Finding the biaxial strain in its plane that gives Bi2BrClO2 (single layer) a chosen maximum zone-centre phonon frequency without LO shift

In this search, the setting that changes is the biaxial strain in its plane, and the goal is a maximum zone-centre phonon frequency without LO shift of 512.9 cm⁻¹ for Bi2BrClO2 (single layer), within 2.0 cm⁻¹. All runs use PBEsol in VASP 6.6.1. Only the following settings can be computed: -2, -1, 0, +1 and +2 %.

Starting at 0 %, the calculation returns 522.5 cm⁻¹. That is too high, and a single run does not show which way to move, so a second run is made at −2 %. It gives 543.2 cm⁻¹. Following a straight line through the latest two runs leads to roughly +0.9 %. At +1 %, the closest setting, the value is 511.8 cm⁻¹. The value now falls within the accepted range around the target, so the search is complete after three runs.